Target for this search: a formation energy of -0.41 eV/atom, within 0.05 eV/atom, among 14 crystals that contain sulfur. Candidates are calculated in turn with PBE+D3(BJ) in VASP. Earlier calculations already provide volume per atom for all candidates, summarised in this table.

```
candidate           volume per atom (Å³)
Bi4TeS5 (C2/m)                    26.876
HfNbS4 (P2/m)                     19.675
TaMo3Te2S6 (P-6m2)                19.147
TiSn3Se5S3 (P3m1)                 23.378
GeSn2Se4S2 (Cm)                   23.392
ReWS4 (Cm)                        17.204
BiSb2AsTe4S2 (Cm)                 28.735
HfVSe3S (P3m1)                    20.988
ZrHf3Se7S (Cm)                    23.959
W3MoSe3S5 (Pm)                    18.291
Ge2Se3S (Cm)                      27.531
AlGa2InS4 (P3m1)                  22.524
Al2Tl2Se3S (P3m1)                 26.205
Mo2TeSe2S (P3m1)                  20.102
```

Earlier results for crystals that contain sulfur show that those with a larger volume per atom mostly have a higher formation energy. This guides the choice among the candidates. Starting with TiSn3Se5S3, the calculation gives -0.59 eV/atom. The value lies below the target. A candidate with a larger volume per atom is needed. ZrHf3Se7S, at 23.959 Å³, gives -1.38 eV/atom. Contrary to the rule of thumb, the value for ZrHf3Se7S lies further off, so volume per atom does not settle everything. The search goes on from here. Since the result is too low, BiSb2AsTe4S2 is chosen next for its larger volume per atom of 28.735 Å³, and it gives -0.16 eV/atom. Next, Ge2Se3S is chosen, since its volume per atom of 27.531 Å³ lies nearest to the 27.756 Å³ given by a straight line through the last two results. It gives -0.23 eV/atom. Since the result is too high, Al2Tl2Se3S is chosen next for its smaller volume per atom of 26.205 Å³, and it gives -0.40 eV/atom. That matches -0.41 eV/atom closely enough, so the search stops after five runs.